## Screening crystals of space group I-42m by formation energy

This search goes through 10 crystals of space group I-42m, calculating one formation energy at a time with vdW-DF-cx in SIESTA, until one comes within 0.06 eV/atom of −1.68 eV/atom.

The volume per atom of each candidate is known from earlier calculations and is listed below.

| candidate | volume per atom (Å³) |
|---|---|
| Cu2ZnSnSe4 | 23.77 |
| TiZnCu2S4 | 18.74 |
| ZnCu2PbSe4 | 24.57 |
| ZrZnCu2Se4 | 23.39 |
| Mg2GaCuTe4 | 30.72 |
| K3TaO8 | 15.20 |
| Ca2GaCuTe4 | 34.47 |
| TiZnCu2Se4 | 22.37 |
| Cu2ZnSnS4 | 19.93 |
| Rb3TaO8 | 16.80 |

The choice of candidate is guided by earlier results for crystals of space group I-42m, in which a larger volume per atom mostly came with a higher formation energy.

1. A first calculation for Mg2GaCuTe4 gives −0.47 eV/atom.
2. Too high. The next choice is K3TaO8, with a smaller volume per atom of 15.20 Å³, and it yields −1.68 eV/atom.

That is close enough to −1.68 eV/atom, and the search among the crystals is complete.